At what strain along [001] under uniaxial stress does the transverse strain of Zr2Ti3N5 (C2/m) reach -0.673 %, within 0.070 %? Calculations with SevenNet-l3i5 in SevenNet 0.13.0 are used to answer this. The available settings are limited to -2.4, -1.2, +1.2 and +2.4 %.

We start at -1.2 %, which gives 0.363 %. It is known that a crystal that is stretched in one direction usually shrinks across it. With the value so far too high, the search moves to +2.4 %, which yields -0.675 %. The target value -0.673 % is reached within the tolerance, which ends the search.